Here we search for the share of As replaced by P that brings the mean nearest-neighbour distance of AlAs (zinc blende) to 2.3829 Å, to within 0.0030 Å. Each trial is a calculation with PBEsol in GPAW 26.7.0. Only 0, 16.7, 66.7, 83.3 and 100 % are available as settings for the runs, and any answer must be chosen from among them.

Our first calculation, at 83.3 %, yields 2.3761 Å. The value falls short of the target, but we need a second point to see the trend. At 66.7 % we obtain 2.3844 Å. This is close enough to 2.3829 Å to count as a match, so no further runs are needed. In total we made two runs.